### Matching a required effective hole mass within a set of crystals of space group Pm

The aim is to find, among 12 crystals of space group Pm, one with an effective hole mass of 1.703 mₑ to within 0.060 mₑ. I compute the effective hole mass for one candidate at a time using r2SCAN in VASP. Before these calculations, I relaxed the crystal structures with a different method, PBEsol. From earlier calculations, I have the following values of band gap for the candidates.

| candidate | band gap (eV) |
|---|---|
| Au2SeC2SN2 | 2.01 |
| Al2GaBN4 | 4.21 |
| Cu2SeC2SN2 | 2.22 |
| Ag2SeC2SN2 | 2.34 |
| HfSi2SnO8 | 3.03 |
| CdPbTeSO6 | 2.70 |
| CaZrTiPbO6 | 3.31 |
| Mg2ZnCdS2O2 | 1.86 |
| Al4Ga4SbP7 | 0.78 |
| Al3Ga2In3As6P2 | 1.29 |
| Ga3AlN4 | 2.88 |
| Mg2Cd2HgSe4S | 0.94 |

Earlier results for crystals of space group Pm show that those with a larger band gap mostly have a larger effective hole mass. I use this trend to guide the choice of the next candidate. A first calculation for CaZrTiPbO6 yields 2.352 mₑ. With the result above the target, I move to Ag2SeC2SN2, whose band gap of 2.34 eV is smaller. The calculation gives 0.629 mₑ. A linear estimate from the last two points gives a band gap of about 2.94 eV. I therefore calculate Ga3AlN4, with 2.88 eV the closest remaining, and get 0.521 mₑ. The value for Ga3AlN4 runs against the expected trend, so I cannot rely on the band gap alone. Since the value is too low, the next candidate should have a larger band gap. I take HfSi2SnO8 (3.03 eV), which yields 1.704 mₑ. This crystal matches the target of 1.703 mₑ within the tolerance, so it is the one I was looking for. The search took four runs.